**Dependence of the band gap of K2NaCl3 (P-3m1) on biaxial strain in the (0001) plane**

Calculations with WC in Elk 10.4.9 serve to find the biaxial strain in the (0001) plane that brings the band gap of K2NaCl3 (P-3m1) to 4.944 eV, to within 0.002 eV. Geometries come from a separate, earlier relaxation with PBE. Calculations are available only at -2.4, -1.2, 0, +1.2 and +2.4 %, so the answer must be chosen from these settings.

In the first run, at -2.4 %, the value obtained is 4.949 eV. A value above the target at the extreme first setting leaves only the settings on one side. Of these, 0 % comes next and yields 4.891 eV. The runs at -2.4 % and 0 % fall on either side of the target. A run at -1.2 %, lying between the two, gives 4.937 eV. Neither -2.4 % nor -1.2 % reaches 4.944 eV within the tolerance, although their results enclose it and the two settings are neighbours. The better of them is -2.4 %, giving 4.949 eV. A straight line between their results meets the target at about -1.9 %.